This search examines 11 crystals of space group R3m that contain selenium for a bulk modulus of 60.21 GPa, with a tolerance of 1.00 GPa. Each candidate is calculated individually with PET-OMAD-S, using UPET 0.3.1.

The candidates and their volume per atom, as known from earlier calculations, are given in the table below.

```
candidate    volume per atom (Å³)
Hg2SeS                       27.0
Zn2TeSe                      25.2
Zn5SeS4                      19.8
BeCdSeS                      20.6
Mg3Zn4Se5S2                  22.9
SnPbTeSe                     29.7
GePbTeSe                     27.3
ZnBeTeSe                     22.2
ZnCd3Te3Se                   31.0
Cd2SeS                       26.4
Zn2SeS                       20.7
```

For crystals of space group R3m that contain selenium, earlier results indicate that the bulk modulus is mostly lower where the volume per atom is larger. This trend is used to choose the next candidate.

The first calculation, for Zn2SeS, gives 68.93 GPa.

Since the result is too high, the search moves to a larger volume per atom. The candidate Mg3Zn4Se5S2, whose volume per atom is 22.9 Å³, gives 57.35 GPa.

According to a linear estimate based on the last two results, the target corresponds to a volume per atom of about 22.4 Å³. ZnBeTeSe, at 22.2 Å³, is the closest candidate remaining and gives 59.57 GPa.

The search among the crystals is therefore complete, with this crystal meeting the target of 60.21 GPa.